**Candidates for a given density among crystals that contain tantalum**

The question addressed is which of 12 crystals that contain tantalum has a density of 11.32 g/cm³, within 0.20 g/cm³. The density is calculated one candidate at a time with PBE in VASP 6.6.1. Known values of the mean atomic mass are available for every candidate, as listed here.

| candidate | structure | mean atomic mass (u) |
|---|---|---|
| TaSbO5 | Pm | 55 |
| TaW2N3 | P-6m2 | 98 |
| LaTaSe4 | Cmc2_1 | 106 |
| TaV2C3 | Immm | 53 |
| TaNbAl2O8 | P2 | 38 |
| Ta2Nb2CN3 | P-6m2 | 75 |
| TaNb2WC4 | R3m | 75 |
| TiTaO4 | R-3m | 49 |
| ZrTaC2 | P-4m2 | 74 |
| NaLiTa2O6 | Cmmm | 49 |
| TiTaPb2O6 | P4/mmm | 74 |
| Ta3Nb3Sb2 | R32 | 133 |

In choosing candidates, use is made of earlier results for crystals that contain tantalum, in which a higher density was mostly found where the mean atomic mass was higher. A first calculation was made for TaNbAl2O8, giving 6.11 g/cm³. To bring the result up, a candidate with a higher mean atomic mass is needed. The next calculation is for TaW2N3, with a mean atomic mass of 98 u, and gives 15.48 g/cm³. That is too high, so the next candidate should have a lower mean atomic mass: TaSbO5, with a mean atomic mass of 55 u. It gives 6.43 g/cm³. Since the result was too low, Ta2Nb2CN3 was chosen next for its higher mean atomic mass of 75 u. A value of 11.26 g/cm³ was obtained. The result matches the target, 11.32 g/cm³, and this crystal is accepted. The search is completed after four runs.